### Screening of crystals of space group P3m1 for a target density

Which of 11 crystals of space group P3m1 has a density of 5.3 g/cm³, within 0.1 g/cm³? Candidates are calculated one after another with HSE06, run in VASP 6.6.1. Each candidate's mean atomic mass is known from the start. The values are as follows.

| candidate | mean atomic mass (u) |
|---|---|
| Al3Ga2InAs6 | 65.40 |
| Cd2SeS | 83.96 |
| Ti3SiO8 | 24.97 |
| AlAgS2 | 49.74 |
| GaBN2 | 27.14 |
| Al2PN | 24.74 |
| Al3Ga2InN6 | 34.94 |
| ZnSnPbSe3 | 104.70 |
| CaMg2AsP | 38.92 |
| Al3Ga2InSb6 | 88.81 |
| Al3Ga2InP6 | 43.42 |

Among crystals of space group P3m1, a higher mean atomic mass has mostly gone with a higher density in earlier results. The choice is guided by this.

For Al3Ga2InP6, taken first, the density is 3.4 g/cm³.

To bring the result up, Al3Ga2InSb6 is calculated next, with a higher mean atomic mass of 88.81 u. It gives 4.9 g/cm³.

A linear estimate from the last two results places the target near a mean atomic mass of 100.91 u. The closest remaining candidate, ZnSnPbSe3 at 104.70 u, gives 5.3 g/cm³.

The crystal sought has been found.